Goal: find, among 12 crystals of space group R-3m, a crystal whose elastic constant C12 is within 7.00 GPa of 112.67 GPa. The elastic constant C12 of each candidate is calculated separately with PET-OMat-S in UPET. Earlier calculations give the volume per atom of each candidate, listed below.

```json
[
  {"candidate": "Cs2ZrZn3F12", "volume per atom (Å³)": 17.9},
  {"candidate": "Hf2Ti2CrC5", "volume per atom (Å³)": 10.8},
  {"candidate": "Zr5C2N3", "volume per atom (Å³)": 12.5},
  {"candidate": "Al3Co2", "volume per atom (Å³)": 13.1},
  {"candidate": "CoNiW4", "volume per atom (Å³)": 15.9},
  {"candidate": "LiAsSe2", "volume per atom (Å³)": 20.8},
  {"candidate": "Ta4Fe2IrOs", "volume per atom (Å³)": 15.6},
  {"candidate": "Hf7CN6", "volume per atom (Å³)": 11.8},
  {"candidate": "Zr2Nb2WC5", "volume per atom (Å³)": 11.8},
  {"candidate": "Al2CoCu3", "volume per atom (Å³)": 14.9},
  {"candidate": "Sc3N2", "volume per atom (Å³)": 14.4},
  {"candidate": "K4SeS", "volume per atom (Å³)": 36.8}
]
```

The search draws on a trend seen earlier for crystals of space group R-3m: a larger volume per atom mostly comes with a lower elastic constant C12.

First, CoNiW4 is calculated. Its elastic constant C12 is 246.87 GPa. To bring the value down, K4SeS is chosen for its larger volume per atom of 36.8 Å³. It yields 12.66 GPa. Below target, so the search moves to LiAsSe2, with a smaller volume per atom (20.8 Å³), and obtains 26.95 GPa. The result falls short of the target. Moving to a smaller volume per atom, we take Cs2ZrZn3F12 (17.9 Å³), which gives 32.07 GPa. With four runs completed, the results and the guiding rule narrow the volume per atom of the wanted crystal to the range from 15.9 Å³ to 17.9 Å³. The candidate list contains no untried crystal in this range, so the search ends here. The nearest result was 32.07 GPa, for Cs2ZrZn3F12.